# Screening crystals that contain cadmium by effective hole mass

The target is an effective hole mass of 0.13 mₑ, with a tolerance of 0.02 mₑ, among 11 crystals that contain cadmium. Each candidate is calculated separately with PBEsol in VASP. For each candidate, the minimum direct gap from earlier calculations is as follows.

| candidate | structure | minimum direct gap (eV) |
|---|---|---|
| MgZnCd3Te5 | Cm | 1.010 |
| Cd3TeSeS | Cm | 0.425 |
| MgZn3Cd3Se7 | R3m | 0.768 |
| ZnCd3S4 | P-43m | 1.203 |
| Be3CdSe2S2 | R3m | 1.173 |
| Cd6TeSeS4 | R3 | 0.701 |
| CdCu2SiTe4 | I-42m | 0.386 |
| MgZn4CdS6 | C2 | 1.991 |
| Zn4CdS5 | P3m1 | 1.414 |
| Zn7CdO8 | Amm2 | 0.375 |
| Mg4CdO5 | I4/mmm | 2.799 |

For crystals that contain cadmium, earlier results link a larger minimum direct gap to a larger effective hole mass in most cases. This is used to pick the next candidate. The search begins with ZnCd3S4, which gives 0.31 mₑ. The last result lies above the target. Going to a smaller minimum direct gap, the choice is Cd3TeSeS with 0.425 eV, giving 0.14 mₑ. The value is acceptably close to 0.13 mₑ, which makes this crystal the answer.